**Searching crystals that contain tungsten for a chosen elastic constant C12**

Calculations with PBE+D3(BJ) in VASP are used to find which of 11 crystals that contain tungsten has an elastic constant C12 of 53 GPa. Candidates are taken one by one, and a deviation of up to 2 GPa is accepted.

Known values of the mean nearest-neighbour distance, from earlier calculations, are listed for each candidate below.

```
candidate	structure	mean nearest-neighbour distance (Å)
TaWSe2S2	P-6m2	2.501
WMoS2O2	P-6m2	2.233
WPBr	R3m	2.496
WS2	R3m	2.407
ReWTeSe3	P3m1	2.560
TaWS4	P-6m2	2.436
WS2	P6_3/mmc	2.407
WSeS	P-6m2	2.473
WSe2	P6_3/mmc	2.536
WSeS	P6_3mc	2.452
WO2	P6_3/mmc	2.051
```

For crystals that contain tungsten, earlier results show that the elastic constant C12 is mostly lower where the mean nearest-neighbour distance is larger. This helps in choosing which candidate to try.

First comes WO2, with an elastic constant C12 of 174 GPa.

That is too high, so the next candidate has a larger mean nearest-neighbour distance: WPBr, with 2.496 Å. It gives 41 GPa.

Joining the last two results by a straight line suggests a mean nearest-neighbour distance of about 2.456 Å. WSeS (P6_3mc), at 2.452 Å, is the nearest remaining candidate and gives 44 GPa.

Too low. The search moves to a smaller mean nearest-neighbour distance and takes WS2 (R3m) (2.407 Å). Its result is 55 GPa.

That matches the target of 53 GPa, so this is the crystal sought. The search stops here.